This memo reports a search for the strain along [010] under uniaxial stress at which WMo (Pmm2) has a density of 14.84 g/cm³, to within 0.01 g/cm³. All runs use PET-OMAD-S in UPET. Runs are available only at -2.4, -1.2, 0, +1.2 and +2.4 %.

Run 1 was made at 0 % and gave 14.97 g/cm³. At this stage the value is too high. Given that stretching a crystal usually lowers its density, +1.2 % is the setting to try. It returns 14.91 g/cm³. A straight line through the last two runs reaches the target at about +2.6 %. The nearest available setting is +2.4 %, which gives 14.84 g/cm³. The result meets the target (14.84 g/cm³) within tolerance. Search complete.